# Searching crystals that contain lanthanum for a chosen mean nearest-neighbour distance

This example shows how to search 12 crystals that contain lanthanum for a mean nearest-neighbour distance of 2.1519 Å, to within 0.0400 Å, by calculating the mean nearest-neighbour distance of one candidate at a time with PET-OMat-S+D3(BJ) in UPET. The following table gives the mean atomic mass of each candidate. These values are already known.

| candidate | mean atomic mass (u) |
|---|---|
| LaAsI6 (R3) | 121.90 |
| La2O3 (P6/mmm) | 65.16 |
| LaNbO4 (P-4m2) | 49.30 |
| LaLuAl2O6 (P-3m1) | 46.38 |
| La3ReO8 (Cmcm) | 60.91 |
| LaYSe3 (Pnma) | 92.95 |
| LaFe2BiO6 (R3) | 55.56 |
| LaCuS2 (P2_1/c) | 66.64 |
| RbLaMgMoO6 (F-43m) | 44.06 |
| LaNbN2Cl2 (R3m) | 55.12 |
| RbKLa2Te4 (C2/m) | 114.10 |
| LaLuTa2O8 (C2) | 66.98 |

We can use earlier results for crystals that contain lanthanum here: those with a higher mean atomic mass mostly have a larger mean nearest-neighbour distance, so this guides the choice. We begin with LaNbN2Cl2, which gives a mean nearest-neighbour distance of 2.3293 Å. We are above the target, so we go to RbLaMgMoO6, whose mean atomic mass is lower at 44.06 u. This gives 2.1115 Å. The last two results define a straight line that reaches the target at a mean atomic mass of about 46.11 u. LaLuAl2O6, with 46.38 u, is the closest of the remaining crystals, and it gives 1.9410 Å. Against the rule of thumb, LaLuAl2O6 takes us further from the target. This shows that mean atomic mass is not the only thing that matters, but we continue. Since the value is too low, we look for a higher mean atomic mass. LaNbO4 has 49.30 u, and its result is 2.1756 Å. This lies within the tolerance, so we have found our crystal after four runs.